At which pressure does the mean nearest-neighbour distance of SrZrAl2O6 (R32) reach 1.942 Å, within 0.002 Å? Calculations with PET-OMAD-S in UPET answer this. Only a discrete set of settings can be examined here, namely 0, 4, 8 and 16 GPa.

The search starts at 0 GPa, where the calculation gives 1.955 Å. It helps here to recall that pressure usually brings the atoms closer together. The value obtained so far is too high, so the next run uses 4 GPa, on the side this indicates, and yields 1.943 Å. This is close enough to the target, and no further run is needed.